Question: for which pressure is the band gap of Si (Cmcm) equal to 0.384 eV, within 0.008 eV? I settle it with calculations at the PBE level in CP2K. The settings available to me are 0, 2, 4, 6 and 8 GPa, and nothing in between.

My first calculation is at 0 GPa, and the result is 0.548 eV. Starting from the extreme setting gave a value that is too high, so I move inward to 2 GPa. The result is 0.492 eV.

From the last two points, a straight line gives roughly 5.9 GPa. The closest setting I can use is 6 GPa, and it gives 0.422 eV. A linear estimate from the last two runs puts the target at about 8.2 GPa. I use the nearest setting, 8 GPa, and obtain 0.384 eV. This satisfies the tolerance, so no further run is needed.